Minimum direct gap of PtSnS4 (C2/m) as a function of biaxial strain in the (001) plane

This section determines the biaxial strain in the (001) plane at which the minimum direct gap of PtSnS4 (C2/m) reaches 1.06 eV, within 0.01 eV. The question is answered by calculations with LDA in GPAW 26.7.0. Structural relaxation preceded these calculations and was performed with PBE+D3(BJ). Results can be obtained at -1.5, 0, +1.5 and +3 %, and at no other settings.

At +3 %, the first run produces a value of 1.00 eV. The search began at the edge of the range of settings, where the computed value proved too low. All remaining candidates lie on a single side, and among them +1.5 % is examined next, with a result of 1.06 eV. This value lies within the tolerance, and the search concludes.